### Uniaxial stress of LaNi2P2 (I4/mmm) as a function of strain along [110] under uniaxial stress

At what strain along [110] under uniaxial stress is the uniaxial stress of LaNi2P2 (I4/mmm) equal to 1.6 GPa, within 0.3 GPa? PBE calculations in GPAW 26.7.0 give the answer. Calculations can be done at -2, -1, +1 and +2 % and at no other setting.

Starting at −1 % gives −1.6 GPa. The value so far is too low. Since more stretching needs more tensile stress, the next setting is +1 %. It gives 1.5 GPa. The result lies within the tolerance, so no further run is needed.